Which of 11 crystals of three elements has a mean nearest-neighbour distance of 2.69 Å, within 0.03 Å? Candidates are calculated one by one with rev-vdW-DF2 in CP2K. For all candidates, the mean atomic mass is available beforehand:

| candidate | structure | mean atomic mass (u) |
|---|---|---|
| ZrSiO4 | Cmmm | 30.6 |
| GeSn5C4 | R3m | 71.4 |
| YAl5N6 | P-3m1 | 25.7 |
| RuAsP | Pmn2_1 | 69.0 |
| WAsBr | P-6m2 | 112.9 |
| LaRhSn3 | I4mm | 119.6 |
| Ta2PbS6 | C2/m | 84.6 |
| Ge3SnO8 | P2 | 38.7 |
| AlInP2 | P-4m2 | 50.9 |
| Ti2SnS6 | P-3m1 | 45.2 |
| GeSb2Te4 | I-4m2 | 118.1 |

Among crystals of three elements, those with a higher mean atomic mass mostly have a larger mean nearest-neighbour distance, according to earlier results. The choice follows that. First up: Ge3SnO8. Result: 1.91 Å. The last result is below the target, so the search moves to a higher mean atomic mass. GeSb2Te4, with 118.1 u, gives 3.04 Å. A straight line through the last two results puts the target at a mean atomic mass of about 93.5 u. Closest among those left is Ta2PbS6 (84.6 u), which gives 2.53 Å. To bring the value up, the next candidate has a higher mean atomic mass: WAsBr (112.9 u). It returns 2.65 Å. No match was found. Given the rule that guided the search and the values found so far, the mean atomic mass of the wanted crystal should fall between 112.9 u and 118.1 u. Every untried candidate lies outside that range. The nearest value came from WAsBr, at 2.65 Å.